Which of the 10 crystals that contain arsenic has a minimum optical phonon frequency within 2.0 cm⁻¹ of 80.4 cm⁻¹? I calculated the candidates in turn with PET-OMat-S, using UPET 0.3.1.

Listed here is the bulk modulus of each candidate, as obtained in earlier calculations.

```
candidate          bulk modulus (GPa)
Ga3InAsN3 (Cm)                 106.38
Ga5As4N (R3m)                   65.67
AlGa3SbAs3 (P3m1)               53.32
Al2Ga4As5P (Cm)                 64.36
In2BSb2As (P3m1)                48.24
VCo2MoAs4 (P-6m2)              142.59
NbAs (I4_1md)                  160.89
HfNbAs4 (Cm)                    94.58
InBAsP (R3m)                    73.24
AlGa4As2P3 (R3m)                69.59
```

Earlier results for crystals that contain arsenic show that those with a higher bulk modulus mostly also have a higher minimum optical phonon frequency, and this is used to guide the choice of candidates.

1. Starting with In2BSb2As, the result is 29.9 cm⁻¹.
2. Too low, so Ga3InAsN3 was next, as its bulk modulus of 106.38 GPa is higher. The result was 79.9 cm⁻¹.

The result agrees with 80.4 cm⁻¹, which identifies this crystal as the one sought.